Using PBEsol in VASP 6.6.1, we calculate the Young's modulus of 12 crystals that contain oxygen one at a time until we find one that reaches 236.40 GPa within 7.00 GPa.

Each candidate's volume per atom is already available from earlier calculations, and the table below sets these values out.

| candidate | volume per atom (Å³) |
|---|---|
| LiLa2TaO6 (P2_1/c) | 12.710 |
| Mg2ZnCdO4 (Pm) | 12.876 |
| Ca2ZrTiO6 (P4mm) | 13.026 |
| TeO2 (P4_32_12) | 14.421 |
| Cd2SiGeO6 (R3) | 10.909 |
| K3IO (Pm-3m) | 29.245 |
| Hf2SiGeO8 (I-4) | 9.901 |
| MgCdGeSnO6 (R3) | 11.006 |
| BaCrO3 (cubic perovskite) | 11.719 |
| Li2TaCo3O8 (R-3m) | 9.520 |
| Mg4TiSiO8 (F-43m) | 9.977 |
| MgSnO3 (cubic perovskite) | 12.696 |

Earlier results for crystals that contain oxygen show that those with a larger volume per atom mostly have a lower Young's modulus, and this guides our choice among the candidates.

Beginning with MgCdGeSnO6, we find a Young's modulus of 224.76 GPa.

Since the value is too low, the search turns to a smaller volume per atom, choosing Hf2SiGeO8 (9.901 Å³). It gives 272.76 GPa.

Since the result is too high, Cd2SiGeO6 comes next. Its volume per atom of 10.909 Å³ is larger. The calculation gives 163.64 GPa.

As the last result is too low, we pick Mg4TiSiO8, whose volume per atom of 9.977 Å³ is smaller, and find 239.04 GPa.

The calculation for Mg4TiSiO8 gives 239.04 GPa, which meets the target, so the search ends after four runs.